Among 13 crystals that contain magnesium, we are looking for one with a Young's modulus of 277.7 GPa, within 10.0 GPa. We compute the Young's modulus for one crystal after another, using PBEsol in VASP 6.6.1. Here is the formation energy for each candidate, known from earlier calculations:

```
candidate   structure  formation energy (eV/atom)
Mg2ZnO3        P2_1/m                       -2.35
Mg6SbPN2       P4/mmm                       -0.74
Mg3ZnS2O2        Cmmm                       -1.53
MgSiO3            R32                       -2.77
Ca3MgSe4        Pm-3m                       -1.81
Mg2ZnHgTe4         Cm                       -0.53
Mg2AlGa3O8       R-3m                       -2.45
Mg4AsBrCl4       Amm2                       -1.42
K2Mg2SbAs        Imma                       -0.63
CaMgSi2O6         R-3                       -2.91
Mg3ZnO4          C2/m                       -2.47
LiMg        CsCl type                       -0.07
Mg3Zn3W2N8         Pm                       -0.66
```

For crystals that contain magnesium, earlier results suggest that a higher formation energy mostly goes with a lower Young's modulus. That tells us which candidate to try.

First up is MgSiO3, with a Young's modulus of 323.0 GPa. Too high. Mg2ZnO3, whose formation energy is -2.35 eV/atom, is higher in formation energy and gives 253.4 GPa. Linearly, the last two results point to a formation energy near -2.50 eV/atom. The closest candidate still open is Mg3ZnO4 at -2.47 eV/atom, which gives 266.5 GPa. Here is where the search stops. The rule that guided us, together with everything computed so far, puts the formation energy we need somewhere between -2.77 eV/atom and -2.47 eV/atom, and none of the remaining candidates lies in that range. The nearest result came from Mg3ZnO4, with 266.5 GPa, compared with the target of 277.7 GPa.